The task is to pick, from 13 crystals that contain tungsten, the one whose maximum zone-centre phonon frequency without LO shift is 321 cm⁻¹ within 10 cm⁻¹. We work through the candidates one by one, using MACE-MPA-0 in MACE 0.3.16.

For every candidate, the mean atomic mass is already known. The table lists it.

```
candidate,structure,mean atomic mass (u)
TiAl3Co3W,R-3m,61
W4Si7Ge,Amm2,84
TiAl2Ru2W,Imm2,81
HfTa2WC4,R3m,97
W2MoSi6,Fmmm,70
Nb3WSi8,Immm,57
W2SeO9,Cmmm,49
Ta5Cr2WN8,C2/m,82
WGeC2,P3m1,70
Fe3RuW2,Ama2,106
Al5PtW2,P4/mmm,87
NbWMo2,P4/mmm,117
TaW2Si4Ge2,Cm,90
```

When we look at earlier results for crystals that contain tungsten, a higher mean atomic mass tends to go with a lower maximum zone-centre phonon frequency without LO shift. That gives us a sensible way to choose. The first candidate is W2SeO9, and its maximum zone-centre phonon frequency without LO shift comes out as 884 cm⁻¹. We are above the target, so we go to Fe3RuW2, whose mean atomic mass of 106 u is higher. This gives 319 cm⁻¹. We are now close enough to the target of 321 cm⁻¹, and this crystal is the one we wanted.